Problem: find the biaxial strain in the (010) plane at which the density of states near the Fermi level of Ti2SiGe (Pmma) reaches 0.60 states/eV per atom within 0.01 states/eV per atom. The density of states near the Fermi level is calculated with PBEsol in GPAW. Calculations are available only at the following settings: -1, 0, +1 and +2 %.

A first calculation at 0 % returns 0.56 states/eV per atom.

The value falls short of the target, and the direction of the dependence is not yet known. A second run at +2 % gives 0.65 states/eV per atom.

A straight line through the last two runs reaches the target at about +0.9 %. The nearest available setting is +1 %, which gives 0.60 states/eV per atom.

The result lies within the tolerance, so the search ends here.